## Screening crystals that contain mercury for a target mean nearest-neighbour distance

Among 11 crystals that contain mercury, a crystal with a mean nearest-neighbour distance of 2.219 Å, within 0.020 Å, was sought. Candidates were calculated one after another using HSE06 in the unnamed code.

Values of mean atomic mass, available in advance for all candidates, are listed here.

| candidate | structure | mean atomic mass (u) |
|---|---|---|
| Cu2HgGeS4 | I-42m | 66.07 |
| Al2HgTe4 | P-42m | 109.28 |
| Zn2HgSe3 | I2_12_12_1 | 94.71 |
| Cu2HgSnSe4 | I-42m | 95.28 |
| MgCd2HgSe4 | I-42m | 95.70 |
| Cu2HgGeTe4 | I-42m | 113.84 |
| Hg3PbTe4 | P-43m | 164.92 |
| HgZnTe2 | I-42d | 130.29 |
| Cu2HgSnTeSeS2 | Cm | 89.64 |
| Ca2MgHg3O6 | C2/m | 66.85 |
| Zn2HgSe3 | P1 | 94.71 |

The choice was guided by earlier results for crystals that contain mercury: in most of them, a higher mean atomic mass came with a larger mean nearest-neighbour distance.

HgZnTe2 was calculated first and gave 2.709 Å.

Being too high, the value called for a crystal with a lower mean atomic mass. Ca2MgHg3O6, at 66.85 u, was chosen and gave 2.042 Å.

A straight line through the last two results gave about 83.68 u for the mean atomic mass at the target. The candidate left closest to this was Cu2HgSnTeSeS2, at 89.64 u, and it gave 2.444 Å.

The search ended without a match. Based on the results so far and the rule that guided the search, the wanted crystal was expected to have a mean atomic mass between 66.85 u and 89.64 u, but none of the untried candidates fell in that range. The closest result was that of Ca2MgHg3O6, at 2.042 Å.